To find the biaxial strain in the (001) plane at which the density of CdAg2 (I4/mmm) comes to 10.28 g/cm³, give or take 0.01 g/cm³, I did a series of PET-OMAD-S runs in UPET. I have -1.5, -0.75, 0, +0.75 and +1.5 % to choose from when setting up runs, and nothing in between.

The first run, at 0 %, gives 10.31 g/cm³. The result so far is too high. Since stretching a crystal usually lowers its density, I moved to +1.5 %, which gives 10.24 g/cm³. A straight line through the last two runs reaches the target at about +0.64 %. The nearest setting available is +0.75 %, which gives 10.28 g/cm³. Done: +0.75 % gives 10.28 g/cm³, which is within tolerance, after three runs in total.